### Which of the crystals that contain cadmium has the effective hole mass I am after

Target: an effective hole mass of 1.09 mₑ, within 0.02 mₑ, among 9 crystals that contain cadmium. Calculations are PBE in VASP, one candidate per run. Listing the minimum direct gap of each candidate, taken from calculations done before:

```
candidate     structure  minimum direct gap (eV)
CsCdI2Cl           Pmmm                     1.74
ZnCdPb6Se8         P2/m                     0.48
Mg6CdS7            R-3m                     2.38
MgCd3HgTe5         Imm2                     0.50
Cd3Pb3Te4Se2       P3m1                     0.60
Mg2Zn3Cd2Se7        R3m                     0.85
Mg2Cd3Hg3Te8       P222                     0.39
Zn2CdTe3         Cmc2_1                     0.90
Mg3Cd2TeS4          R3m                     0.36
```

Among crystals that contain cadmium, a larger minimum direct gap has mostly gone with a larger effective hole mass in earlier results, so I let that guide the choice.

I started with Mg2Zn3Cd2Se7 and got 0.32 mₑ. That is too low, so next is a crystal with a larger minimum direct gap: CsCdI2Cl, at 1.74 eV. It gives 0.62 mₑ. Below target. Next candidate: Mg6CdS7, minimum direct gap 2.38 eV, which is larger. It gives 1.10 mₑ. Good enough: this crystal meets the target, and it took three runs.